## GaInSe2 (single layer): finding the right strain along a shortest lattice vector under uniaxial stress for a target minimum direct gap

What strain along a shortest lattice vector under uniaxial stress puts the minimum direct gap of GaInSe2 (single layer) at 1.315 eV? Within 0.010 eV is good enough. We try settings one by one with PBE in GPAW. Runs are possible at 0, +0.8, +1.6 and +3.2 %. That's the full list.

Let's begin at 0 %. We get 1.520 eV. The first run used the extreme setting. Its value came out too high. That leaves one direction. We try +1.6 % and get 1.413 eV. Put a straight line through those two points. The target sits at roughly +3.07 %. We run +3.2 %, the nearest setting, and get 1.310 eV. That is within the tolerance. We stop here.